### Setting the volume per atom of TiSi2O6 (C222) by varying the biaxial strain in the (100) plane

We search for the biaxial strain in the (100) plane that sets the volume per atom of TiSi2O6 (C222) to 15.538 Å³ within 0.020 Å³. Each run uses PBEsol in GPAW. Calculations are available only at -2.25, -1.5, -0.75 and 0 %.

We begin with 0 %, which gives 15.881 Å³.
The result to date is too high. The next step follows from the fact that stretching a crystal usually gives it more volume. Setting -1.5 % gives 15.648 Å³.
Fitting a straight line to the last two points gives roughly -2.21 %. The nearest setting we can use is -2.25 %. It returns 15.528 Å³.
The search is complete after three runs, as this result lies within the tolerance.